# Finding a crystal with a wanted shear modulus among crystals that contain niobium

This search goes through 10 crystals that contain niobium looking for a shear modulus of 134 GPa within 5 GPa. The shear modulus of each candidate comes from a separate PET-MAD-S 1.6 calculation in UPET.

Earlier calculations give the formation energy of all candidates, collected in the following table.

| candidate | structure | formation energy (eV/atom) |
|---|---|---|
| Ca4NbPS8 | C2/m | -1.4846 |
| TiTa2NbC4 | P2/m | -0.8345 |
| NbGaN2 | P3m1 | -0.6460 |
| Ti2NbN3 | Immm | -1.7179 |
| Ta3NbP4 | C2 | -1.0357 |
| Nb3Al | Fm-3m | -0.1371 |
| NbSi3Ge2C2 | P3m1 | 0.3011 |
| Ti3Nb2Al11 | P4mm | -0.4244 |
| TaNbAs2 | Imm2 | -0.7084 |
| TiNb3N4 | Imm2 | -1.5001 |

Previous results for crystals that contain niobium show shear modulus mostly decreasing as formation energy increases, so the candidates are chosen with that in mind.

The first candidate is NbGaN2, and its shear modulus comes out at 84 GPa. That is too low, so we move to a crystal with a lower formation energy: Ta3NbP4, at -1.0357 eV/atom. It gives 99 GPa. We need to go up, so we try Ca4NbPS8, whose formation energy of -1.4846 eV/atom is lower. The calculation gives 27 GPa. The result for Ca4NbPS8 moved away from the target, against the rule of thumb, so formation energy is clearly not the only thing that matters. We need to go up, so we try Ti2NbN3, whose formation energy of -1.7179 eV/atom is lower. The calculation gives 131 GPa. The result lies within the tolerance, which makes this crystal the answer.